We want to find the strain along the line at right angles to a shortest lattice vector under uniaxial stress that brings the ionisation energy of ZrHfSe4 (single layer) to 5.569 eV, within 0.010 eV. The ionisation energy is calculated with PBE, using CP2K 2026.2. All calculations used structures that had been relaxed beforehand with PBEsol. Only the settings -2.4, -1.2, 0, +1.2 and +2.4 % can be used for the calculations.

A first run at +1.2 % gives 5.598 eV. The value is too high, and a single run does not indicate the direction. A second run at +2.4 % therefore follows, and it gives 5.606 eV. Drawing a straight line through the last two results gives about −3.1 % for the target. The closest setting that can be run is −2.4 %. It gives 5.377 eV. With the target between the results at −2.4 % and +1.2 %, the run at 0 % comes next and gives 5.574 eV. The value falls within the tolerance of the target, which completes the search in four runs.